### The Drude plasma energy of crystals that contain carbon: a targeted search

This page records a search among 11 crystals that contain carbon for a Drude plasma energy of 4.5 eV (tolerance 0.2 eV). Each candidate was calculated individually with r2SCAN as implemented in VASP. For each candidate, the Fermi velocity has already been calculated. These values are collected below.

| candidate | mean Fermi velocity (×10⁵ m/s) |
|---|---|
| ZrC2 (P6/mmm) | 8.63 |
| TiWC2 (P-4m2) | 5.19 |
| TaC2 (P6/mmm) | 7.95 |
| AlWC2 (P3m1) | 3.20 |
| AlWAsC (P3m1) | 6.37 |
| TaSiC2 (R3m) | 3.79 |
| TaSiC2 (P3m1) | 3.39 |
| TiMoC (P3m1) | 2.04 |
| VWSiC (Pmm2) | 2.85 |
| AlWCN (P3m1) | 4.11 |
| NbAlC (R3m) | 5.93 |

Among crystals that contain carbon, a higher Fermi velocity has in earlier results mostly gone together with a higher Drude plasma energy, and the search makes use of this. For AlWAsC, the first candidate, the calculated Drude plasma energy is 6.3 eV. The value lies above the target. TiWC2, whose Fermi velocity is lower at 5.19 ×10⁵ m/s, is therefore calculated next and gives 4.9 eV. The last two results define a straight line. It reaches the target at a Fermi velocity of about 4.85 ×10⁵ m/s. Among those left, AlWCN is closest, at 4.11 ×10⁵ m/s, and gives 3.0 eV. With three runs completed, the search is closed without a result. The wanted crystal is expected to have a Fermi velocity somewhere between 4.11 ×10⁵ m/s and 5.19 ×10⁵ m/s, according to the results and the rule followed throughout, and no untried candidate meets this condition. The closest value was 4.9 eV, found for TiWC2.